**Screening crystals that contain lead for a given band gap**

Which of 15 crystals that contain lead has a band gap of 1.53 eV, within 0.20 eV? We answer this by calculating the band gap of one candidate after another with HSE06@PBE in GPAW. The geometries entering these calculations had been relaxed with PBEsol. The mean atomic mass, known beforehand for all candidates, is given in the table below.

| candidate | structure | mean atomic mass (u) |
|---|---|---|
| CdPbSe2 | Cm | 119.4 |
| Al2PbS4 | Cccm | 55.6 |
| Sr2ZrPbO6 | P4/mmm | 57.0 |
| CdPb3Te4 | C2/m | 155.6 |
| La2ZrPbO6 | P2_1/c | 67.2 |
| ZnHg2PbTe4 | Pmm2 | 148.0 |
| Ba2PbAs2O8 | P1 | 58.4 |
| PbSbAsO6 | P-31c | 55.5 |
| Cd5PbTeSeS4 | Cm | 92.0 |
| CdSnPbCl6 | P312 | 72.3 |
| CaSnPbCl6 | P312 | 64.3 |
| RbPbIBrCl | Pmmm | 107.0 |
| ZnPbPF | P4/nmm | 80.6 |
| CaHf2PbO6 | Pmm2 | 70.0 |
| Ga2PbO4 | Ama2 | 58.7 |

The choice of candidates follows a trend from earlier results for crystals that contain lead: a higher mean atomic mass mostly comes with a smaller band gap. As the first candidate, Ga2PbO4 has a band gap of 4.73 eV. To lower the result, we select CdPbSe2, with a higher mean atomic mass of 119.4 u. Its value is 1.62 eV. The search is thus complete after two runs, with this crystal as the result.